Which of 10 crystals that contain hafnium has a density within 0.3 g/cm³ of 7.4 g/cm³? Candidates are calculated one by one with PBE in VASP. The mean atomic mass is already known for every candidate and is listed below.

```
candidate  structure  mean atomic mass (u)
HfSiSn2O8       C2/m                 47.67
Zr2HfSe6       P-3m1                 92.75
HfTiCd2O6         R3                 54.72
ZrHfNb2S8       C2/m                 59.33
Hf3TiC3N         R3m                 79.17
Hf5SiN8          I-4                 73.76
Sc2HfSiO7         Cm                 37.13
ZrHf4C5       I4/mmm                 86.52
Hf2PN           R-3m                100.49
ZrHf2TiO8       C2/m                 52.01
```

In earlier results for crystals that contain hafnium, the mean atomic mass and the density mostly rise together: a higher mean atomic mass comes with a higher density. This is used to select candidates.

Hf2PN is calculated first and gives 11.3 g/cm³. Since the value is above the target, a crystal with a lower mean atomic mass is chosen next. This is ZrHfNb2S8 (59.33 u), which gives 4.6 g/cm³. Fitting a straight line to the last two points gives a target mean atomic mass near 76.53 u. Hf3TiC3N, with 79.17 u, is the nearest candidate left and gives 11.1 g/cm³. Joining the two most recent results by a straight line indicates a mean atomic mass of about 67.88 u. Among those left, Hf5SiN8 (73.76 u) lies nearest and gives 9.3 g/cm³. The search ends without a match. Judging from the results so far and the rule guiding the search, the wanted crystal should have a mean atomic mass between 59.33 u and 73.76 u, but none of the remaining candidates falls in that range. The closest result was that of Hf5SiN8, at 9.3 g/cm³.